Objective: a mean nearest-neighbour distance of 2.1135 Å ± 0.0010 Å for LaTi2BiO6 (R32), reached by adjusting the biaxial strain in the (0001) plane. Method: SevenNet-l3i5, run in SevenNet 0.13.0. No settings other than -0.8, 0, +0.8 and +1.6 % can be run.

The first run, at 0 %, gives 2.0997 Å. The result so far is too low, and stretching a crystal usually moves its atoms apart. On that basis the search continues with +1.6 %, which returns 2.1136 Å. This is within tolerance of the target, and the search ends.